**Ba2ZrTiO6 (Amm2): biaxial strain in the (001) plane needed for a chosen in-plane stress**

Goal: find the biaxial strain in the (001) plane at which the in-plane stress of Ba2ZrTiO6 (Amm2) reaches 7.4 GPa, within 0.9 GPa. Calculations with PET-OMat-S in UPET answer this. Possible settings: -3, -1.5, +1.5 and +3 % only.

Starting at −3 %: −9.6 GPa. More stretching needs more tensile stress. With the current value too low, that points to +1.5 %, which gives 4.0 GPa. Drawing a straight line through the last two results puts the target near +2.6 %. Next run at +3 %, the nearest available, gives 7.5 GPa. Target reached within the tolerance after three runs, so no further runs are needed.